## Target lattice parameter a of Si7Sn9 (P3m1) and the corresponding pressure

At what pressure does Si7Sn9 (P3m1) have a lattice parameter a of 4.18 Å, within 0.01 Å? This is determined by calculation, using r2SCAN in VASP. Calculations can only be run at the following settings: 0, 2, 4 and 6 GPa.

The first run, at 0 GPa, gives 4.28 Å.

The result stands too high, and pressure usually shortens the lattice parameters. On that basis 4 GPa is chosen next and gives 4.18 Å. That is close enough to the target, and the search stops at this point.